Which pressure brings the volume per atom of PtWS4 (P2/m) to 19.19 Å³, within 0.04 Å³, was established by successive rVV10 calculations with the unnamed code. Only the settings 0, 0.5, 1 and 1.5 GPa can be examined, as the runs are restricted to these values.

The value obtained at 0 GPa, the starting point, is 19.72 Å³. It is known that pressure lowers the volume per atom. As the result so far was too high, the search continued with 1 GPa, yielding 19.28 Å³. The last step went in the right direction but not far enough, so the next calculation is made further on, at 1.5 GPa. It gives 19.09 Å³. Between 1 GPa and 1.5 GPa, two adjacent settings among those available, the result passes through the target of 19.19 Å³ without either one falling within the tolerance. Of these, 1 GPa is closer, at 19.28 Å³, and linear interpolation suggests the target would be met at about 1.24 GPa.